Target: volume per atom of 21.3 Å³, tolerance 0.7 Å³. Candidates: 12 crystals that contain indium. Method: MACE-MPA-0. Program: MACE 0.3.16. Calculations are made one candidate at a time.

For guidance, the previously known mean atomic mass of each candidate is listed.

```
candidate        structure  mean atomic mass (u)
AlGaIn2P4               Pc                    56
In2CO                Fd-3m                    64
Al2Ga2In4Sb3As5       Amm2                    87
Ga3InAs2N2              Pm                    63
Al7InP8              P-3m1                    34
GaInB2N4                Pm                    33
InCuGeSnO6              R3                    47
InBi3Se2O4            Amm2                    96
AlInAg2Se4            Ama2                    84
AlGaIn6Se8            Amm2                    89
YInCu2O4              C2/m                    49
In2TeSe             Pmn2_1                   109
```

Selection rule, valid for crystals that contain indium: a higher mean atomic mass mostly indicates a larger volume per atom, according to earlier results.

1. Candidate 1: In2TeSe. Calculated volume per atom: 31.8 Å³.
2. The value is too high. In2CO, with its lower mean atomic mass of 64 u, is calculated next and yields 14.0 Å³.
3. Joining the last two results by a straight line gives a mean atomic mass of about 82 u for the target. The closest candidate left is AlInAg2Se4, at 84 u, which yields 27.2 Å³.

The search ends here without a candidate. According to the rule that guided it and the values computed so far, the wanted crystal would have a mean atomic mass from 64 u to 84 u, and none of the candidates not yet computed lies in that interval. Of the crystals computed, AlInAg2Se4 came closest, at 27.2 Å³.